The task is to find, among 13 crystals that contain potassium, a crystal with a minimum direct gap of 0.897 eV, within 0.200 eV. Each candidate is calculated in turn with PBE in Elk 10.4.9. Below, each candidate is listed with its mean atomic mass, which we already know.

```
candidate         structure  mean atomic mass (u)
KNa2SbBr6              P4/m                 68.63
K4NaCl5                I4/m                 35.66
KNaO           half-Heusler                 26.03
KNaF2                  R-3m                 25.02
KCl               CsCl type                 37.27
KLiHI                  P4mm                 43.49
KCdCl3     cubic perovskite                 51.57
KLiTe                P4/nmm                 57.88
KCl             zinc blende                 37.27
KCl               rock salt                 37.27
K2AlAgCl6             Fm-3m                 42.57
KNa2SbI6               P4/m                 96.82
KCl                P6_3/mmc                 37.27
```

Among crystals that contain potassium, a higher mean atomic mass has mostly gone with a smaller minimum direct gap in earlier results, which helps us decide what to try. The search begins with KNaO, which gives 1.951 eV. We need to come down, so we try a higher mean atomic mass: KCl (zinc blende) at 37.27 u, which gives 4.766 eV. Against expectation, KCl (zinc blende) ends up further from the target. The mean atomic mass is only part of the picture, and the search continues. With the result above the target, the next choice is KNa2SbBr6, which has a higher mean atomic mass of 68.63 u. Its result is 0.886 eV. That matches the target of 0.897 eV, so this is the crystal we were looking for, found after three runs.